## Finding the right pressure for the volume per atom of ZrTi2Pb3O9 (Cmmm)

The aim was a volume per atom of 12.46 Å³ for ZrTi2Pb3O9 (Cmmm), within 0.03 Å³, by adjusting the pressure. All runs were PBEsol calculations in the unnamed code. The calculations can only be run at 0, 2.5, 5 and 7.5 GPa.

Starting at 0 GPa, I obtained 12.81 Å³.

Because pressure lowers the volume per atom, a value that is too high tells you which side of the range to search. I therefore went to 5 GPa and got 12.46 Å³. This meets the target of 12.46 Å³. The answer is therefore 5 GPa, with 12.46 Å³, found in two runs.